## Search among indium-doped crystals for a chosen substitution energy

Among 15 indium-doped crystals, one is sought whose substitution energy lies within 0.20 eV of 6.44 eV. Candidates are calculated one after the other, using PET-OMat-S in UPET.

Below is the distance to the site's neighbours for every candidate. These values were calculated earlier.

| candidate | crystal structure | defect | mean distance to neighbours (Å) |
|---|---|---|---|
| TiRuO4 | Cmmm | In-doped, cell of 24 atoms | 2.161 |
| MgPd2Pt5 | I4/mmm | In-doped, cell of 32 atoms | 2.838 |
| Cu2GeO4 | I4_1/amd | In-doped, cell of 28 atoms | 2.084 |
| SnBiSbTe4 | – | In-doped, sheet, cell of 28 atoms | 3.153 |
| ZnCd2SeS2 | P3m1 | In-doped, cell of 24 atoms | 2.655 |
| LaNbSi2O8 | I-4m2 | In-doped, cell of 36 atoms | 2.014 |
| ZnAlGaSe4 | I-4 | In-doped, cell of 35 atoms | 2.619 |
| ScAlGa2O6 | R3 | In-doped, cell of 40 atoms | 2.166 |
| ZnCdTeSe | R3m | In-doped, cell of 28 atoms | 2.800 |
| Cd2Sn2Sb3P | C2 | In-doped, cell of 32 atoms | 2.786 |
| SiC | zinc blende | In-doped, cell of 54 atoms | 2.126 |
| Mg3ZnN | Pm-3m | In-doped, cell of 35 atoms | 3.077 |
| PdSe2 | Pa-3 | In-doped, cell of 24 atoms | 2.850 |
| ZnSnO3 | R3c | In-doped, cell of 40 atoms | 2.183 |
| PbSe | rock salt | In-doped, cell of 32 atoms | 3.032 |

Among indium-doped crystals, those with a larger distance to the site's neighbours mostly have a lower substitution energy. The search uses this as a guide. Starting with In-doped Cd2Sn2Sb3P gives 0.00 eV. Below the target. The search turns to In-doped LaNbSi2O8, whose distance to the site's neighbours is 2.014 Å, a smaller value. Its result is 6.42 eV. The search ends with this crystal, after two runs. Its result is within the tolerance.